**Choosing from crystals that contain osmium by density**

I looked for a crystal among 10 crystals that contain osmium with a density of 11.0 g/cm³ within 0.4 g/cm³, calculating one candidate at a time with PBE in VASP. Below is the mean atomic mass of each candidate, which is already known.

| candidate | mean atomic mass (u) |
|---|---|
| TiOs (NiAs type) | 119.05 |
| Os3N (Cu3Au type) | 146.17 |
| AlOs3 (Cu3Au type) | 149.42 |
| AgOs4 (Im-3m) | 173.76 |
| OsGe7 (Fm-3m) | 87.33 |
| Os3N (P6_3/mmc) | 146.17 |
| AuOs3 (P6/mmm) | 191.91 |
| Os2Si (I4/mmm) | 136.18 |
| Fe3Os (Cu3Au type) | 89.44 |
| CaTiOs2Br2 (P4mm) | 104.70 |

Earlier results for crystals that contain osmium show that those with a higher mean atomic mass mostly have a higher density. I used this to choose the candidates. The search begins with Os2Si, whose density is 16.8 g/cm³. Too high. I moved to a lower mean atomic mass with OsGe7 (87.33 u), which gives 4.9 g/cm³. A straight line through the last two results puts the target at a mean atomic mass of about 112.37 u. Of those left, TiOs comes nearest (119.05 u), and it gives 13.0 g/cm³. A linear estimate through the last two results puts the mean atomic mass at about 111.22 u. The nearest remaining crystal, CaTiOs2Br2 at 104.70 u, gives 6.9 g/cm³. No crystal was found. Given the results so far and the rule that set the order of the search, the window for the mean atomic mass is 104.70 u to 119.05 u. None of the remaining candidates lies in that window. The closest result: TiOs, with 13.0 g/cm³.